This section determines, by r2SCAN calculations in VASP, the strain along [001] under uniaxial stress that brings the volume per atom of SnSb (rock salt) to 29.13 Å³ with a tolerance of 0.02 Å³. Calculations can be run only at the following settings: -1, -0.5, 0, +0.5 and +1 %.

The first run, at 0 %, gives 28.92 Å³. It is known that stretching a crystal usually gives it more volume. With the present value too low, the search therefore moves to +1 %, which returns 29.13 Å³. The result is within tolerance, which concludes the search.